Aim: to find which of 9 elemental crystals has an elastic constant C11 of 124.1 GPa, within 10.0 GPa. The elastic constant C11 is calculated with LAK in VASP 6.6.1, one candidate at a time. The mean nearest-neighbour distance of each candidate is known from earlier calculations and is listed below.

| candidate | mean nearest-neighbour distance (Å) |
|---|---|
| Co (fcc) | 2.5383 |
| Pt (fcc) | 2.8308 |
| Ru (fcc) | 2.7140 |
| Rh (fcc) | 2.7371 |
| Au (fcc) | 3.0084 |
| Na (bcc) | 3.6441 |
| Si (diamond) | 2.3648 |
| Cr (bcc) | 2.4793 |
| Ti (bcc) | 2.9022 |

Earlier work on elemental crystals shows that a larger mean nearest-neighbour distance is mostly found together with a lower elastic constant C11, and this is used to direct the search.

The calculation of Cr, as first candidate, yields 511.0 GPa. This is too high, so a crystal with a larger mean nearest-neighbour distance is taken next: Na, with 3.6441 Å. It gives 22.7 GPa. The result falls short of the target. The next candidate therefore has a smaller mean nearest-neighbour distance: Au (3.0084 Å), which gives 110.5 GPa. A straight line through the last two results puts the target at a mean nearest-neighbour distance of about 2.9099 Å. Of the remaining candidates, Ti (2.9022 Å) comes nearest, and it gives 122.1 GPa. That identifies the crystal in question, and the search stops here.